In this exercise we search among 9 crystals that contain bromine for one whose effective hole mass is 0.259 mₑ within 0.030 mₑ. Each candidate is calculated in turn with PBEsol in VASP 6.6.1. For each candidate, the band gap has been calculated before, and we gather these values in the table below.

```
candidate	structure	band gap (eV)
Li6IBrCl4	Cmmm	5.020
Sr4H4BrCl3	I4mm	3.744
Cs2AgAuBr6	I4/mmm	0.401
KYBr2Cl2	R3m	3.998
LaYBr6	P-6	3.127
SrLi4Se2Br2	P4/mmm	2.556
La2I3Br3	P-6	2.604
RbKIBr	P4/mmm	3.989
Zn6AsP2Br3	P2	0.410
```

Earlier results for crystals that contain bromine show that those with a larger band gap mostly have a larger effective hole mass, and we use this to guide the choice among the candidates. We start with RbKIBr, for which the calculation gives 1.120 mₑ. This is too high, so we turn to a crystal with a smaller band gap: Zn6AsP2Br3, whose band gap is 0.410 eV. It gives 0.285 mₑ. This crystal is therefore the one we were looking for.